Which of 9 crystals that contain cobalt has a longitudinal speed of sound of 7.093 km/s, within 0.070 km/s? The longitudinal speed of sound is calculated with PBE in Quantum ESPRESSO 7.5, one candidate at a time.

The following table gives the mean atomic mass, known in advance, for all candidates:

<table>
<tr><th>candidate</th><th>structure</th><th>mean atomic mass (u)</th></tr>
<tr><td>Co3Ag</td><td>Cu3Au type</td><td>71</td></tr>
<tr><td>V4Co4Si3Sn</td><td>P-43m</td><td>54</td></tr>
<tr><td>ZrCoAs</td><td>half-Heusler</td><td>75</td></tr>
<tr><td>ZrCoP</td><td>half-Heusler</td><td>60</td></tr>
<tr><td>FeCo</td><td>CsCl type</td><td>57</td></tr>
<tr><td>CoGe</td><td>CsCl type</td><td>66</td></tr>
<tr><td>VCoSi</td><td>half-Heusler</td><td>46</td></tr>
<tr><td>CoCu</td><td>P4/nmm</td><td>61</td></tr>
<tr><td>TiCo2Sn</td><td>Heusler</td><td>71</td></tr>
</table>

Earlier work on crystals that contain cobalt links mean atomic mass to longitudinal speed of sound. A higher mean atomic mass mostly comes with a lower longitudinal speed of sound. The choice of candidates follows this. TiCo2Sn is calculated first and gives 5.646 km/s. This is too low. The next candidate should have a lower mean atomic mass. V4Co4Si3Sn, at 54 u, gives 6.899 km/s. The result is below the target, so we pick a crystal with a lower mean atomic mass. This is VCoSi, with 46 u. It yields 7.619 km/s. The search ends without a match. The results so far and the search rule place the wanted mean atomic mass between 46 u and 54 u. None of the untried candidates falls in that range. The closest result was 6.899 km/s, for V4Co4Si3Sn.